At which pressure does the lattice parameter c of TiNbSiGe (Pmmm) reach 4.5984 Å, within 0.0090 Å? PBE calculations in Quantum ESPRESSO 7.5 are used to find out. Calculations are available only at 0, 2.5, 5 and 10 GPa.

At 0 GPa, the first calculation yields 4.6252 Å.
The search moves to 5 GPa, because the value is too high and pressure usually shortens the lattice parameters. The result there is 4.5370 Å.
A straight line through the last two results puts the target near 1.5 GPa. We run the nearest available setting, 2.5 GPa, and get 4.5795 Å.
Between the neighbouring settings 0 GPa and 2.5 GPa, the result crosses 4.5984 Å, but neither setting lands within the tolerance. The nearest result is 4.5795 Å, at 2.5 GPa. Interpolating linearly between the two gives about 1.5 GPa for the target.